At which strain along [110] under uniaxial stress does the minimum direct gap of C (diamond) come to 5.245 eV, to within 0.020 eV? Calculations with PBEsol in VASP 6.6.1 are used to find out. Settings other than -2.4, -1.6, -0.8 and 0 % cannot be run.

At 0 %, the calculated value is 5.562 eV.

The first run used a setting at one end of the range, and its result was too high. Only settings on one side of it remain, so -1.6 % is run next. It gives 5.239 eV.

The deviation from the target is within the tolerance, which ends the search.